## Tuning the mean nearest-neighbour distance of In2O3 (R-3c) by shear strain between [1-100] and [11-20]

Which shear strain between [1-100] and [11-20] gives In2O3 (R-3c) a mean nearest-neighbour distance of 2.1162 Å, to within 0.0009 Å? Calculations with HSE06 in VASP 6.6.1 are used to find out. Consider only 0, +2.25, +4.5 and +6.75 %, since runs at any other setting are not possible here.

At +2.25 %, the calculation yields 2.1221 Å. Since the value is too high and one run does not fix the direction, a second point is taken at 0 %. It gives 2.1281 Å. A linear estimate based on the last two runs gives about +4.5 %. At +4.5 %, the nearest available setting, the result is 2.1162 Å. This lies within the tolerance, and the search ends.